This section identifies which of 13 crystals of space group P3m1 that contain nitrogen reaches a band gap of 1.89 eV to within 0.10 eV. Each candidate is calculated in turn with r2SCAN in GPAW 26.7.0. The calculations start from structures previously relaxed with PBEsol.

The table below gives the known mean atomic mass for every candidate.

```
candidate    mean atomic mass (u)
GaAl3N4                        26
AlIn2AsN2                      60
AlGa2AsN2                      45
NbWCN                          76
AlB3P2N2                       19
YScAlN3                        34
Al5InN6                        28
ZrHf2CN2                       81
GaInN2                         53
ScAl2InN4                      34
ScAl2GaN4                      28
Ga3Sb3As2N4                    65
HgGeN2                         75
```

Earlier results for crystals of space group P3m1 that contain nitrogen show that those with a higher mean atomic mass mostly have a smaller band gap. This guides the choice of candidates.

GaAl3N4 is calculated first and gives a band gap of 4.04 eV. The value is too high. We therefore turn to AlIn2AsN2, whose mean atomic mass is higher at 60 u, and obtain 0.00 eV. A straight line through the last two results puts the target at a mean atomic mass of about 44 u. Of the remaining candidates, AlGa2AsN2 comes nearest (45 u), and it gives 0.00 eV. To raise the result, we select Al5InN6, with a lower mean atomic mass of 28 u. Its value is 1.87 eV. The search is thus complete after four runs, with this crystal as the result.